Which of 12 crystals of four elements has a density of 4.083 g/cm³, within 0.300 g/cm³? We calculate the density with PET-OMat-S in UPET, one candidate at a time. The table below lists the mean atomic mass of each candidate, which is already known:

```
candidate           mean atomic mass (u)
AlGaIn2N4 (Fmm2)                   47.80
ZrTiSiN (R3m)                      45.30
Pt2Ir2SiGe3 (Pm)                  127.57
NaLiAu2Te2 (P-3m1)                113.18
MgAlGaO4 (R3m)                     26.43
CsRbSnI6 (F-43m)                  122.05
ZrFe2WO8 (Amm2)                    42.90
Cr3RuCN3 (P3m1)                    38.89
Mn4CoNi2Pt (P4mm)                  73.89
Ta2SeSN2 (P4mm)                    83.49
Hf2Mo2CN (Cmmm)                    95.82
Fe4CoNi2Pd (Amm2)                  63.26
```

To choose among the candidates, the search uses what earlier results show for crystals of four elements, namely that a higher mean atomic mass mostly comes with a higher density. We begin with AlGaIn2N4 and obtain 5.898 g/cm³. Since the value is too high, we choose MgAlGaO4, with a lower mean atomic mass of 26.43 u. The calculation gives 4.121 g/cm³. This crystal is therefore the one the search looks for.